**Choosing the biaxial strain in the (001) plane for a wanted maximum zone-centre phonon frequency without LO shift of Zn2CdO3 (Imm2)**

Aim: find the biaxial strain in the (001) plane at which Zn2CdO3 (Imm2) has a maximum zone-centre phonon frequency without LO shift of 525 cm⁻¹, within 1 cm⁻¹, using PBEsol in the unnamed code. Settings are limited to -1.5, -0.75, 0, +0.75 and +1.5 %.

At 0 %, the first run gives 528 cm⁻¹. Too high. One run gives no direction, so the second is at +1.5 %, giving 522 cm⁻¹. The linear estimate from the last two runs is about +0.75 %, so the next run is at +0.75 %, the nearest setting: 525 cm⁻¹. The run at +0.75 % gives 525 cm⁻¹, which meets the target of 525 cm⁻¹.